This section searches 11 crystals of two elements for one whose maximum zone-centre phonon frequency without LO shift is 454.49 cm⁻¹, within 30.00 cm⁻¹. Each candidate is calculated in turn with PET-OMAD-S+D3(BJ) in UPET.

For every candidate, the mean atomic mass is known in advance. The values are as follows.

| candidate | mean atomic mass (u) |
|---|---|
| Si3N4 (P6_3/m) | 20.0 |
| SnO2 (rutile) | 50.2 |
| SiC (P6_3mc) | 20.0 |
| WS2 (P6_3/mmc) | 82.7 |
| ScN (P6_3/mmc) | 29.5 |
| Al2O3 (C2/m) | 20.4 |
| V2O5 (P2_1/m) | 26.0 |
| CdSe (wurtzite) | 95.7 |
| TaAs2 (C2/m) | 110.3 |
| Bi2S3 (R-3m) | 102.8 |
| TiO2 (P3_221) | 26.6 |

Since earlier results for crystals of two elements show that those with a higher mean atomic mass mostly have a lower maximum zone-centre phonon frequency without LO shift, the mean atomic mass of each candidate offered a guide to where its maximum zone-centre phonon frequency without LO shift would lie. For the first candidate, SnO2, the calculated maximum zone-centre phonon frequency without LO shift is 740.44 cm⁻¹. This is above the target, and CdSe is chosen next for its higher mean atomic mass of 95.7 u. It yields 195.44 cm⁻¹. A straight line through the last two results puts the target at a mean atomic mass of about 74.1 u. Of the candidates left, WS2 comes nearest (82.7 u), and it gives 439.48 cm⁻¹. This crystal is the one that was looked for, and the search ends after three runs.